### Search over biaxial strain in the (100) plane for a wanted band gap of Ba2HfTiO6 (Amm2)

The aim of this search is to find the biaxial strain in the (100) plane at which the band gap of Ba2HfTiO6 (Amm2) reaches 2.90 eV, within 0.03 eV. Each setting is checked by a calculation with WC in Quantum ESPRESSO. The structures used here were relaxed beforehand with PBEsol, a separate method from the one used for the properties. Runs are possible only at the following settings: -2.4, -1.2, 0, +1.2 and +2.4 %.

The initial run is made at 0 % and returns 2.76 eV.

As the result is too low and the direction of change is not yet known, the workflow tries -2.4 % next and obtains 2.41 eV.

From the last two points, a linear estimate places the target at roughly +1.0 %. The run at +1.2 %, the closest setting on offer, returns 2.89 eV.

Since the result falls inside the tolerance, the search is complete after three runs.

All of these runs are collected in the following table, in the sequence in which they were carried out.

```json
[
  {"strain (%)": 0, "band gap (eV)": 2.76},
  {"strain (%)": -2.4, "band gap (eV)": 2.41},
  {"strain (%)": 1.2, "band gap (eV)": 2.89}
]
```